**CeCuAgGe2 (I-4m2): finding the biaxial strain in the (001) plane that gives a wanted volume per atom**

This entry tracks a search for the biaxial strain in the (001) plane that brings the volume per atom of CeCuAgGe2 (I-4m2) to 19.087 Å³, within 0.020 Å³, using PBE calculations in GPAW 26.7.0. Bear in mind that we can only look at -1, -0.5, 0, +0.5 and +1 %, since those are the settings for which runs can be done here.

The search begins at 0 %, which gives 19.281 Å³. The value so far is too high. Since stretching a crystal usually gives it more volume, the next setting to try is -0.5 %, which gives 19.183 Å³.

A straight line through the last two runs reaches the target at about -0.99 %. The nearest available setting is -1 %, which gives 19.085 Å³. That meets the target within the tolerance, which ends the search after three runs.